This search goes through 9 crystals of four elements to find one with a maximum zone-centre phonon frequency without LO shift of 355 cm⁻¹, within 20 cm⁻¹. The maximum zone-centre phonon frequency without LO shift is calculated for one candidate at a time, using PW91 in SIESTA.

For each candidate, the bulk modulus is already known from earlier calculations:

| candidate | structure | bulk modulus (GPa) |
|---|---|---|
| BaCaTi2O6 | P4mm | 99 |
| MgCdAsCl | P-6m2 | 44 |
| Li2TiWO6 | R3 | 87 |
| AlIn2Sb2P | P3m1 | 46 |
| Mg3TeSeS | P3m1 | 42 |
| AlIn2SbP2 | I-4m2 | 56 |
| TiWCN | R3m | 296 |
| Sr2NbSnO6 | P4/mmm | 113 |
| InBSbAs | P3m1 | 61 |

The choice is guided by a trend seen in earlier results for crystals of four elements: the ones with a higher bulk modulus mostly have a higher maximum zone-centre phonon frequency without LO shift.

We start with AlIn2Sb2P, which gives 314 cm⁻¹. Too low, so the next candidate should have a higher bulk modulus. We take InBSbAs (61 GPa) and get 564 cm⁻¹. That is too high, so we pick a crystal with a lower bulk modulus next: AlIn2SbP2, whose bulk modulus is 56 GPa. It gives 368 cm⁻¹. This crystal meets the target of 355 cm⁻¹ within the tolerance, and the search ends.